Among 11 crystals that contain bismuth, we look for a maximum zone-centre phonon frequency without LO shift of 443 cm⁻¹, to within 20 cm⁻¹, running PET-OMat-S in UPET for one candidate after another.

Known values of the volume per atom, from earlier calculations, for each candidate:

| candidate | structure | volume per atom (Å³) |
|---|---|---|
| LaFeBiO | P4/nmm | 21.221 |
| LiSnBi | half-Heusler | 32.408 |
| LaFe2BiO6 | R-3 | 15.413 |
| AlCu6Bi | Pmm2 | 14.377 |
| NbSnBi | Cc | 23.924 |
| FeBiI | Pmn2_1 | 24.568 |
| In3Ge2BiS8 | C222 | 22.821 |
| LiCdBi | P4/nmm | 24.144 |
| CuAgSnBi | Pmm2 | 23.057 |
| YBi | rock salt | 31.858 |
| ScTi2BiO6 | P4/mmm | 11.944 |

For crystals that contain bismuth, a larger volume per atom has mostly gone with a lower maximum zone-centre phonon frequency without LO shift in earlier results. The choice is guided by that. The first candidate is LiSnBi, and its maximum zone-centre phonon frequency without LO shift comes out as 145 cm⁻¹. Below target, so the search moves to a smaller volume per atom: In3Ge2BiS8 at 22.821 Å³ gives 290 cm⁻¹. Drawing a straight line through the last two points suggests a volume per atom of roughly 12.705 Å³, so ScTi2BiO6 (11.944 Å³) is next. It gives 742 cm⁻¹. Linear estimate: a volume per atom near 19.139 Å³. The closest remaining candidate is LaFeBiO at 21.221 Å³, which yields 437 cm⁻¹. With a result matching 443 cm⁻¹, this crystal is the one looked for. It took four runs.